# A search among crystals that contain phosphorus for a chosen volume per atom

I searched 13 crystals that contain phosphorus for a volume per atom of 15.5 Å³, allowing 0.9 Å³. The calculations were made with PBE in SIESTA, one candidate after another. For all candidates the mean atomic mass was already available, as follows:

```
candidate,structure,mean atomic mass (u)
Al3Ga2InP5N,Cm,42.01
Au4GePbP4,Amm2,119.16
LiLaGeP2,Pmmm,56.09
Al4SbP3,Amm2,40.33
In3As2P,I-4m2,87.55
RbInPbP2,P-4m2,93.89
BaCaPI,Pmm2,83.82
MgCuP,Pnma,39.61
Hf2Pb2P3Cl3,P-6m2,97.07
Ni2PF,P3m1,41.84
AlInAsP,Pm,61.92
Ba3P4,Fdd2,76.56
AlIn5SbAs3P2,P1,84.13
```

For crystals that contain phosphorus, earlier results indicate that the volume per atom is mostly larger where the mean atomic mass is higher. The choice of candidates followed this. For Al4SbP3, the first candidate, the result was 23.3 Å³. The result being too high, the next candidate was MgCuP, which has a lower mean atomic mass (39.61 u). It gave 15.0 Å³. This crystal is therefore the one sought, found after two runs.